Take AlP (zinc blende). We change its thickness of a film with (110) faces until the surface energy is 0.826 J/m², within 0.005 J/m². The calculations are MACE-MPA-0, done in MACE. Nothing between the listed points is computed. The available settings are 3.9, 7.7, 11.6 and 15.5 Å.

At 15.5 Å, the first run gives 0.853 J/m². With the extreme setting yielding an excessive value in the first run, the remaining candidates all lie on a single side. The subsequent calculation at 11.6 Å returns 0.852 J/m². Still short of the target, though moving the right way. At 7.7 Å we get 0.828 J/m². That is close enough to the target. The search took three runs.